## Ba3Ti2TaO9 (P4/mmm): the biaxial strain in the (001) plane at which a target mean nearest-neighbour distance is reached

This page records a search for the biaxial strain in the (001) plane that gives Ba3Ti2TaO9 (P4/mmm) a mean nearest-neighbour distance of 2.128 Å, within 0.001 Å. All runs were made with PBEsol in VASP. Runs may be carried out at -2, -1, 0, +1 and +2 %, and at no other settings.

A first run at 0 % gives 2.145 Å. It is known that stretching a crystal usually moves its atoms apart. With the current value too high, the search was therefore moved to −1 %, which gave 2.137 Å. Linear estimation from the last two runs points to about −2.1 %, so −2 % is used as the nearest setting. This yields 2.128 Å. The result lies close enough to the target, and no further runs are needed. In total, three runs were made.